For MgCl2 (R-3m), the question is which pressure gives a mean nearest-neighbour distance of 2.5126 Å within 0.0030 Å. Each run is a BLYP+D3(BJ) calculation in SIESTA 5.4.2. The answer is limited to the computed settings, which are 0, 1, 2 and 4 GPa.

The first run, at 0 GPa, gives 2.5181 Å.

So far the value is too high. It is known that pressure usually brings the atoms closer together. Accordingly 1 GPa is tried next and yields 2.5053 Å.

No available setting meets the target. The neighbouring settings 0 GPa and 1 GPa bracket 2.5126 Å, yet both results fall outside the tolerance. Setting 0 GPa comes closest with 2.5181 Å, and linear interpolation places the target near 0.4 GPa.